Question: which of 15 crystals of space group I4_1/amd has a band gap of 0.9 eV, within 0.2 eV? The band gap is calculated for one candidate at a time, with PBE in SIESTA. From previous calculations, the mean nearest-neighbour distance of each candidate is listed below.

| candidate | mean nearest-neighbour distance (Å) |
|---|---|
| Li3BN2 | 1.72 |
| ZrTiO4 | 1.87 |
| NaTl | 3.34 |
| LiSbSe2 | 2.88 |
| NaBiO2 | 2.44 |
| In | 3.12 |
| CaMoO4 | 1.89 |
| Mn2ZnO4 | 1.95 |
| BaWO4 | 1.96 |
| ScPO4 | 1.67 |
| ZnCr2O4 | 1.99 |
| NaLuO2 | 2.26 |
| SrSi2 | 2.64 |
| HfTiO4 | 1.86 |
| RhO2 | 1.99 |

Among crystals of space group I4_1/amd, a larger mean nearest-neighbour distance mostly goes with a smaller band gap, according to earlier results. The choice follows this. Beginning with ZrTiO4 gives 3.3 eV. Since the value is too high, a crystal with a larger mean nearest-neighbour distance is chosen next. This is SrSi2, with 2.64 Å, and it gives 0.0 eV. The last two results, joined by a straight line, point to a mean nearest-neighbour distance of about 2.43 Å. Taking NaBiO2, at 2.44 Å, gives 1.1 eV. Match found. The search ends with this crystal.